Screening crystals of space group P-4m2 by mean nearest-neighbour distance

We want a crystal with a mean nearest-neighbour distance of 2.0484 Å, within 0.0300 Å, from a list of 11 crystals of space group P-4m2. Method: LAK, program: VASP 6.6.1, one candidate per run. The mean atomic mass of each candidate is already known:

<table>
<tr><th>candidate</th><th>mean atomic mass (u)</th></tr>
<tr><td>SiSn2C</td><td>69</td></tr>
<tr><td>Al2AsP</td><td>40</td></tr>
<tr><td>La2ZnAgSb4</td><td>117</td></tr>
<tr><td>GaAlSb2</td><td>85</td></tr>
<tr><td>LaNbO4</td><td>49</td></tr>
<tr><td>Nb2WMoO10</td><td>45</td></tr>
<tr><td>GaInN2</td><td>53</td></tr>
<tr><td>GeSn2C</td><td>81</td></tr>
<tr><td>LuNbO4</td><td>55</td></tr>
<tr><td>Zn2SeS</td><td>60</td></tr>
<tr><td>AlBP2</td><td>25</td></tr>
</table>

In earlier results for crystals of space group P-4m2, those with a higher mean atomic mass mostly showed a larger mean nearest-neighbour distance. So we lean on the mean atomic mass when choosing.

Run 1 is GeSn2C, and the mean nearest-neighbour distance comes out as 2.4259 Å.

Too high, so we chose GaInN2, with a lower mean atomic mass of 53 u. It gives 2.0436 Å.

This is the crystal we were looking for, found after two runs.